Aim: find among 10 crystals of space group P3m1 one whose band gap is 1.16 eV, within 0.04 eV. Candidates are run one by one with HSE06+D3(BJ) in VASP 6.6.1. The geometries used here come from an earlier relaxation with PBE+D3(BJ). Below, for each candidate, is its mean atomic mass, which is known beforehand.

| candidate | mean atomic mass (u) |
|---|---|
| Ga3InTe4 | 104 |
| Bi6Te5Se | 164 |
| AlIn3TeSe3 | 92 |
| Al4TeSeS2 | 47 |
| Ga3InTe2Se2 | 92 |
| GaInSe2 | 86 |
| GaIn3TeSe3 | 97 |
| Ga3InTeSe3 | 86 |
| Sn2SeS3 | 69 |
| AuBiS2 | 118 |

Previous results suggest that, for crystals of space group P3m1, the band gap is mostly smaller where the mean atomic mass is higher. Candidates are picked with this in mind.

We begin with AlIn3TeSe3. Its band gap is calculated as 0.89 eV. As the result is below the target, the next candidate should have a lower mean atomic mass. Sn2SeS3, at 69 u, comes out at 1.30 eV. Above target, hence a candidate with a higher mean atomic mass: GaInSe2, with 86 u, giving 1.14 eV. That is the one. Three runs in all.